The aim is to find the pressure at which the Fermi velocity of Sn (I4_1/amd) reaches 13.072 ×10⁵ m/s, within 0.020 ×10⁵ m/s. This is determined with PBEsol calculations in VASP 6.6.1. Runs are available at 0, 1, 2 and 3 GPa and at no intermediate or further settings.

The run at 0 GPa is the first and gives 12.901 ×10⁵ m/s.

The first run used a setting at one end of the available range, and the result was too low. Only settings on one side are therefore left, and 1 GPa was run next. It gave 13.063 ×10⁵ m/s. Since this is close enough to 13.072 ×10⁵ m/s, the search is complete.